**Screening crystals that contain boron for a chosen minimum direct gap**

I looked among 11 crystals that contain boron for a minimum direct gap of 3.6 eV, within 0.1 eV. The minimum direct gap was calculated for one candidate after another, with rVV10 in Quantum ESPRESSO. The following table shows, for every candidate, the formation energy known from earlier calculations.

```
candidate  structure  formation energy (eV/atom)
InB2PN2           Cm                      −0.214
BN          P6_3/mmc                      −1.334
AlGaBN3         Amm2                      −0.598
ScGaBN3         Amm2                      −0.580
BN             P-6m2                      −1.344
BP              Fmm2                      −0.066
AlGaB2As4       Pmm2                       0.382
BP             P-6m2                      −0.071
Al2B2AsN3       Pmm2                      −0.437
GaInBN3         Amm2                      −0.018
B6PN5            R32                      −0.861
```

For crystals that contain boron, earlier results indicate that a higher formation energy mostly goes with a smaller value of minimum direct gap, and I chose the candidates with this in mind.

I started with AlGaB2As4, which gives 1.1 eV.

The result lies below the target, so the next candidate was B6PN5, with a lower formation energy of −0.861 eV/atom. Its result is 2.0 eV.

Too low, so I looked for a lower formation energy and took BN (P-6m2) (−1.344 eV/atom). The result is 4.4 eV.

The linear estimate from the last two results is a formation energy of about −1.183 eV/atom. Among the remaining crystals, BN (P6_3/mmc) with −1.334 eV/atom is nearest, and its result is 3.6 eV.

This is the crystal sought, with a value that matches 3.6 eV within the tolerance.